This search looks for the share of Pd replaced by Au that gives SrPd2Ge2 (I4/mmm) a mean nearest-neighbour distance of 2.7394 Å ± 0.0003 Å. The runs are made with r2SCAN in VASP. Runs are possible only at 0, 25, 50, 75 and 100 %.

The first run, at 100 %, gives 2.7490 Å. The first run used an end setting. Its result is too high. So the remaining candidates all lie on one side. The run at 75 % comes next. It yields 2.7401 Å. That moved toward the target but stopped short. A run further on, at 50 %, gives 2.7384 Å. Neither 50 % nor 75 % gives a result within the tolerance. They are neighbours, and 2.7394 Å lies between their results. The nearest is 75 %, with 2.7401 Å. A straight line between the two reaches the target at about 65 %.